Searching crystals that contain indium for a target maximum zone-centre phonon frequency without LO shift

Which of these 10 crystals that contain indium has a maximum zone-centre phonon frequency without LO shift of 1393.4 cm⁻¹, to within 20.0 cm⁻¹? We find out by calculating candidates one after another with rVV10 in the unnamed code. We already have the volume per atom of every candidate from earlier calculations. The table sums it up.

```
candidate    structure  volume per atom (Å³)
In2Ge2Te5        P-3m1                 30.80
In2GeSb2Te7       P3m1                 32.33
InBPN            P-6m2                 18.21
In2Se3          Cmc2_1                 28.48
In4BiSb3          I4mm                 30.83
In3GeSbSe7        P3m1                 26.46
GaInSeS2        Cmc2_1                 24.27
InB2N3            Amm2                 11.80
ScInGe2S5         P3m1                 22.50
InSe             P-6m2                 30.66
```

Earlier work on crystals that contain indium gives a useful rule of thumb: larger volume per atom, mostly lower maximum zone-centre phonon frequency without LO shift. That is what steers the next pick. For the first candidate, In2Ge2Te5, the maximum zone-centre phonon frequency without LO shift is 173.4 cm⁻¹. Since the value is too low, we try InB2N3, which has a smaller volume per atom of 11.80 Å³. Result: 1387.6 cm⁻¹. This is the crystal we were looking for, so the search stops after two runs.